# The lattice parameter c of BaNaLi4Si2 (Pmm2) as the share of Li replaced by Ga is varied

Using PW91 in SIESTA 5.4.2, we searched for the share of Li replaced by Ga at which BaNaLi4Si2 (Pmm2) has a lattice parameter c of 6.388 Å, within 0.020 Å. Only 0, 6.25, 12.5 and 25 % are available as settings for the runs.

We started at 25 %. This gives 6.601 Å. The result of the first run was too high. That run used a setting at the end of the range, so only one side was left to search. With 6.25 %, the value was 6.300 Å. A straight line through the last two runs reaches the target at about 11.7 %. The nearest available setting is 12.5 %, which gives 6.384 Å. At 12.5 %, the value of 6.384 Å meets the target of 6.388 Å.